The question is which of 8 films that contain niobium has an ionisation energy of 6.343 eV, within 0.200 eV. I calculated candidates one at a time using PBEsol in SIESTA 5.4.2. All structures come from an earlier relaxation with PBE. The table below gives the band gap of each candidate, taken from earlier calculations.

```
candidate         crystal structure    film  band gap (eV)
Ba2LaNbO6(010)                 C2/m   6.1 Å           2.73
NbBO4(110)                 I4_1/amd   6.7 Å           2.60
LuNbO4(001)                    P2_1   5.3 Å           2.38
Li2TaNbO6(11-20)                R-3   7.8 Å           2.59
NbGaC2(10-10)                P6_3mc   8.9 Å           0.15
Sc2TaNbO8(010)                 Cmmm  10.4 Å           1.84
TaNbO5(100)                  Pmn2_1   7.7 Å           2.30
MgNb2O6(100)                P-42_1m   7.1 Å           2.76
```

The choice follows a trend seen earlier among films that contain niobium, where a larger band gap mostly goes with a higher ionisation energy. I started with MgNb2O6(100), which gives 7.556 eV. Since the result is above the target, I picked TaNbO5(100), with a smaller band gap of 2.30 eV. Its result is 6.360 eV. This is the crystal I was looking for, so the search ends here.